The target is an in-plane stress of 4.234 GPa for ZrSnO4 (P-3m1). A deviation of up to 0.500 GPa is acceptable. We change the biaxial strain in the (0001) plane and calculate with PET-OMat-S+D3(BJ) in UPET 0.3.1. Keep in mind that only a few settings are available. They are -1.5, -0.75, +0.75 and +1.5 %.

We begin at -0.75 %. The first run gives -3.083 GPa. The current value is too low. Here the physics helps, since more stretching needs more tensile stress. The next setting is therefore +1.5 %. It gives 5.548 GPa. Runs at -0.75 % and +1.5 % enclose the target. The next setting, +0.75 %, sits between them. It yields 2.823 GPa. Between +0.75 % and +1.5 % there are no more settings to try. The target of 4.234 GPa sits between their two results. Both results fall outside the tolerance. We report +1.5 % as the closest, with 5.548 GPa. A straight line through both results meets the target near +1.14 %.